Finding a crystal with the right Debye temperature among crystals of space group Imm2

Which of 11 crystals of space group Imm2 has a Debye temperature of 223 K, within 20 K? We calculate the Debye temperature with PET-MAD-S 1.6 in UPET 0.3.1, one candidate at a time.

The following table collects the volume per atom of each candidate from earlier calculations.

| candidate | volume per atom (Å³) |
|---|---|
| Al2Ga2InAs5 | 23.92 |
| Ga2InSb3 | 30.85 |
| Ti2NbCN2 | 10.24 |
| Ga2In3As5 | 26.10 |
| Al3As2P | 22.10 |
| Al2Ga2InP5 | 21.37 |
| Cu2SiSeS2 | 18.54 |
| Be4HgSe4S | 18.73 |
| Al2Ga2InN5 | 11.74 |
| B3SbP2 | 13.50 |
| Cd4HgTe4S | 33.15 |

A useful pattern from earlier results: among crystals of space group Imm2, a larger volume per atom mostly comes with a lower Debye temperature. We will use this as a guide.

Starting with Al2Ga2InP5, we get a Debye temperature of 417 K.

To bring the value down toward the target, we try Ga2InSb3, with a larger volume per atom of 30.85 Å³. The result is 226 K.

This lies within the tolerance, so the search ends with this crystal.